We searched for the pressure that brought the volume per atom of In2AgAu2 (P3m1) to 18.9 Å³, to within 0.1 Å³, using PBE+D3(BJ) calculations in VASP 6.6.1. Only a fixed set of settings was available for the simulations: 0, 2, 4 and 6 GPa.

The initial run was made at 0 GPa and gave 20.2 Å³. With the current value too high, the search drew on a basic fact: pressure lowers the volume per atom. Following it, the next run was made at 2 GPa and gave 19.7 Å³. Fitting a straight line to the last two runs gave an estimate of about 5.2 GPa. The closest available setting was 6 GPa, and it yielded 18.9 Å³. The value was within the tolerance of the target, which ended the search after three runs.